The goal is a maximum zone-centre phonon frequency without LO shift of 154.8 cm⁻¹, within 30.0 cm⁻¹. The candidates are 10 crystals that contain tin. We compute them one by one using MACE-MPA-0 in MACE 0.3.16.

Earlier calculations already give the volume per atom for each candidate. The table shows them.

| candidate | volume per atom (Å³) |
|---|---|
| ZnCdSnO4 (Pmma) | 13.38 |
| GeSn4C3 (P-43m) | 19.19 |
| CuSnO3 (R-3) | 11.71 |
| SiSn2PbO8 (I-4m2) | 12.69 |
| Zn2Sn3O5 (R-3m) | 13.96 |
| TaSnPb2O6 (Fm-3m) | 14.19 |
| Cu2SnO4 (spinel) | 11.68 |
| CuAuSn2 (Pnnm) | 21.68 |
| Sc2GeSnO7 (Cm) | 13.81 |
| AuSn (NiAs type) | 23.85 |

Among crystals that contain tin, earlier results link the two properties. A larger volume per atom mostly comes with a lower maximum zone-centre phonon frequency without LO shift. That guides the next choice.

1. We start with ZnCdSnO4. The result is 635.4 cm⁻¹.
2. Above target. We go to CuAuSn2, with its larger volume per atom of 21.68 Å³, and get 189.4 cm⁻¹.
3. The value is above the target. Next comes a crystal with a larger volume per atom: AuSn, at 23.85 Å³. Its result is 142.7 cm⁻¹.

This meets 154.8 cm⁻¹ within the tolerance. So the search has found its crystal.